Goal: find the strain along [001] under uniaxial stress at which the volume per atom of MnFeNi6 (P4/mmm) reaches 11.39 Å³, within 0.01 Å³. We run MACE-MPA-0 calculations in MACE. We can run the calculations only at 0, +1.2, +2.4 and +3.6 %.

The run at 0 % gives 11.29 Å³. The value so far is too low. Since stretching a crystal usually gives it more volume, the next run moves to +1.2 %, which gives 11.34 Å³. A straight line through the last two runs reaches the target at about +2.4 %. The nearest available setting is +2.4 %, and it gives 11.39 Å³. The result falls within the tolerance, and the search ends.